Selecting one of the crystals that contain nitrogen by its elastic constant C33

Which of 11 crystals that contain nitrogen has an elastic constant C33 of 202 GPa, within 20 GPa? The elastic constant C33 is calculated for one candidate at a time with PET-OMAD-S in UPET. The following values of formation energy come from earlier calculations on the candidates.

```
candidate         formation energy (eV/atom)
GaCN2 (P6_3/mmc)                        0.13
W3MoN4 (P-6m2)                         -0.36
TaAlN (P4/nmm)                         -0.72
TaNb3N4 (P-6m2)                        -1.36
Ga5As2PN2 (R3m)                        -0.17
Sr2HN (R-3m)                           -0.71
Zr3VC2N2 (R3m)                         -1.27
TlAu3IN (P3m1)                          0.42
Al6Sb2P3N (P3m1)                       -0.29
GaInN2 (P4/nmm)                         0.05
TiZnN2 (P3m1)                          -0.96
```

Among crystals that contain nitrogen, a higher formation energy has mostly gone together with a lower elastic constant C33 in earlier results. The search uses this as a guide.

Sr2HN is calculated first, and its elastic constant C33 is 113 GPa. The value is too low, so the search turns to a lower formation energy: TiZnN2, at -0.96 eV/atom, gives 414 GPa. The straight line through the two latest results reaches the target at a formation energy near -0.78 eV/atom, so TaAlN, at -0.72 eV/atom the nearest remaining choice, is calculated next. It gives 202 GPa. The result matches the target of 202 GPa within the tolerance, and this crystal is the one sought. The search ends after three runs.